# ZrHf3Si4S4 (I4mm): the biaxial strain in the (100) plane required for a given density

For ZrHf3Si4S4 (I4mm), the biaxial strain in the (100) plane was sought at which the density equals 7.37 g/cm³, within 0.01 g/cm³. The answer was obtained from CHGNet 0.3.0+D3(BJ) calculations in the chgnet package. Only -1.6, -0.8, 0, +0.8 and +1.6 % are available as settings for these runs.

A value of 7.30 g/cm³ was obtained from the first run, at 0 %.

It is known that stretching a crystal usually lowers its density. With the current value too low, the search was therefore moved to -1.6 %, where 7.43 g/cm³ was found.

By a linear estimate through the last two runs, about -0.86 % would be needed. At -0.8 %, the nearest setting available, 7.37 g/cm³ was obtained.

The search was finished after three runs: at -0.8 %, 7.37 g/cm³ was obtained, which meets the target of 7.37 g/cm³.